**Finding a target mean nearest-neighbour distance among crystals of space group Fmm2**

My aim was to find a crystal among 13 crystals of space group Fmm2 with a mean nearest-neighbour distance of 1.5010 Å, allowing a deviation of 0.0300 Å. Each candidate was calculated separately with PBE in VASP 6.6.1. Since the mean atomic mass was already available for all candidates, I collected it in this table.

```
candidate       mean atomic mass (u)
In2Ag2TeSe3                      101
FePd3B2                           66
Rb2SnI3Br3                       101
Ga2Ag2TeSe3                       90
Al3InCu2                          54
Si4GeSn3                          68
TiTaAl9W                          55
Al2In2SbAs3                       79
AlGaIn2Sb4                       102
Si3CO8                            19
AlIn3Bi2Sb2                      129
Li2Ag2Sn2Sb3As                    91
Nb2W4Mo                          145
```

Among crystals of space group Fmm2, a higher mean atomic mass mostly goes with a larger mean nearest-neighbour distance, according to earlier results. This helped me decide which candidate to try.

I started with AlGaIn2Sb4, which gave 2.7403 Å. Because the result was too high, I looked for a lower mean atomic mass and chose Si3CO8 at 19 u. I got 1.5131 Å. This crystal is the one I was looking for, so the search ended there.